A volume per atom of 32.5 Å³, within 2.0 Å³, is sought among 11 crystals of two elements. Candidates are calculated one after another with PBE in VASP 6.6.1. For all candidates, the mean atomic mass is known in advance. The values are as follows.

| candidate | structure | mean atomic mass (u) |
|---|---|---|
| CaSe | P6_3/mmc | 60 |
| HfAs4 | P4/mmm | 96 |
| MgTe4 | R-3m | 107 |
| FeSi | Fd-3m | 42 |
| NaI | R-3m | 75 |
| LaH3 | Fm-3m | 35 |
| Rb2H | P4/nmm | 57 |
| NiO | CsCl type | 37 |
| CaI | P6/mmm | 83 |
| LiY3 | Im-3m | 68 |
| ZrF | wurtzite | 55 |

The search was guided by earlier results for crystals of two elements. In these, the volume per atom is mostly larger where the mean atomic mass is higher.

The search starts with HfAs4. The result is 22.9 Å³.

This is too low. A crystal with a higher mean atomic mass is next. This is MgTe4, with a mean atomic mass of 107 u. It gives 33.5 Å³.

This is the crystal that was looked for. No further crystals were checked.